# Target surface energy in films with (110) faces

Search among 12 films with (110) faces for a surface energy of 0.69 J/m² (tolerance 0.04 J/m²). Each candidate run separately, PET-MAD-S 1.6+D3(BJ) in UPET.

Earlier calculations give the following mean nearest-neighbour distance for the candidates.

```
candidate      crystal structure    film  mean nearest-neighbour distance (Å)
SrCa2F6(110)                Immm   6.5 Å                               2.3498
BaO2(110)                 I4/mmm  13.3 Å                               1.8742
AlAs(110)            zinc blende   8.1 Å                               2.4241
SrB6(110)                  Pm-3m  11.8 Å                               1.8611
AlCuS2(110)                I-42d   3.8 Å                               2.2061
Ba2MgSO6(110)              Fm-3m  11.0 Å                               1.9339
NaBr(110)              rock salt  12.5 Å                               2.8890
LaVO4(110)              I4_1/amd   7.9 Å                               1.8277
GaSb(110)            zinc blende  13.2 Å                               2.6332
CdS(110)             zinc blende  16.8 Å                               2.4974
BaTiS4(110)                 C2/c  12.7 Å                               2.3131
BeS(110)             zinc blende  15.5 Å                               2.0699
```

Among films with (110) faces, those with a larger mean nearest-neighbour distance have mostly had a lower surface energy in earlier results, so the search uses mean nearest-neighbour distance as a guide.

Began with LaVO4(110), which gives 0.93 J/m².

Above target, so larger mean nearest-neighbour distance next: Ba2MgSO6(110), mean nearest-neighbour distance 1.9339 Å, gives 1.48 J/m².

Ba2MgSO6(110) moved the result away from the target, against the rule of thumb. Mean nearest-neighbour distance does not decide alone. Search continues. Since the result is above the target, the next candidate should have a larger mean nearest-neighbour distance. We choose AlCuS2(110) (2.2061 Å), which gives 0.66 J/m².

Accepted as the crystal looked for. Total: three runs.